The question is at which biaxial strain in the (0001) plane the minimum optical phonon frequency of GeS (R3m) reaches 119.8 cm⁻¹, within 4.0 cm⁻¹. Calculations with PBEsol in VASP answer it. Calculations are available only at -4.5, -3, -1.5 and 0 %.

The first setting tried is −3 %. The calculation gives 143.6 cm⁻¹. The result is above the target. A single run gives no direction. So a second run follows at −1.5 %, and it gives 119.4 cm⁻¹. This is within the tolerance of the target. The search stops here.